The aim is to find the strain along [001] under uniaxial stress at which the volume per atom of NdAl2Ni (Cmcm) reaches 18.158 Å³, within 0.010 Å³. This is determined by calculations with PBEsol in VASP 6.6.1. Runs can be performed at -2, -1, 0, +1 and +2 %, and at no other setting.

The first run, at +2 %, gives 18.361 Å³. It is known that stretching a crystal usually gives it more volume. As the value was too high, the search moved to 0 %, and the result was 18.227 Å³. The linear estimate from the last two runs is about −1.0 %. The run is made at −1 %, the nearest available setting, and gives 18.206 Å³. The last step went in the right direction but not far enough. The next run, further on at −2 %, gives 18.154 Å³. This lies within the tolerance of the target value, and the search ends here. Interpolation between the runs gives about −1.92 % as the setting for exactly 18.158 Å³.